# Search over biaxial strain in the (11-20) plane for a chosen mean nearest-neighbour distance in CeZn5 (P6/mmm)

At which biaxial strain in the (11-20) plane does the mean nearest-neighbour distance of CeZn5 (P6/mmm) come to 2.6325 Å, within 0.0020 Å? Calculations with PBEsol in GPAW are used to answer this. Calculations are available only at the following settings: -1.2, 0, +1.2 and +2.4 %.

A first calculation at 0 % gives 2.6594 Å. It is known that stretching a crystal usually moves its atoms apart. With the current value too high, the next run therefore uses −1.2 % and returns 2.6324 Å. This value is acceptable, being within the tolerance, and the search concludes with two runs in all.